Question: which of 15 crystals of space group Pm has a density of 4.59 g/cm³, within 0.20 g/cm³? The density is calculated with SevenNet-l3i5 in SevenNet, one candidate at a time.

Already known for every candidate is its mean atomic mass:

| candidate | mean atomic mass (u) |
|---|---|
| Ta2NbVO10 | 47.55 |
| NiPt3Si3Ge | 100.10 |
| ScZn2Al2InO8 | 33.75 |
| Zr2HfTi3H6 | 42.55 |
| CdGeH2O4 | 31.38 |
| Mg5Zn3Cd2Te10 | 90.92 |
| InAg | 111.34 |
| Ga8As3P5 | 58.59 |
| Si3Sn2Pb3 | 117.91 |
| NiPd2PtGe4 | 94.64 |
| Mg2Ge5SnO8 | 41.15 |
| Pd4Si3Ge | 72.82 |
| SrZrTiPbO6 | 52.99 |
| TiTaNb3Ru5 | 101.29 |
| AlGa3O6 | 33.21 |

For crystals of space group Pm, a higher mean atomic mass has mostly gone with a higher density in earlier results, and the choice follows this. Starting with InAg, the calculation gives 8.57 g/cm³. To lower the result, the next crystal has a lower mean atomic mass: Ga8As3P5, 58.59 u, giving 4.46 g/cm³. That is the crystal we were looking for, found after two runs.